For GaIn2As2P (P3m1), which strain along [0001] under uniaxial stress brings the maximum zone-centre phonon frequency without LO shift to 302 cm⁻¹, within 1 cm⁻¹? We calculate it with PBEsol, using VASP 6.6.1. Only 0, +1, +2 and +3 % are possible settings for a run here.

We start at +2 % and get 307 cm⁻¹. This is above the target, and one run is not enough to know which way to move. At 0 % the result is 315 cm⁻¹. A linear estimate through the last two runs points to about +3.2 %. We run the nearest setting, +3 %, and obtain 302 cm⁻¹. The result matches 302 cm⁻¹ within the tolerance, which ends the search after three runs.

All the runs so far appear below, from first to last.

```
strain (%)	max. phonon at Γ, no LO shift (cm⁻¹)
2	307
0	315
3	302
```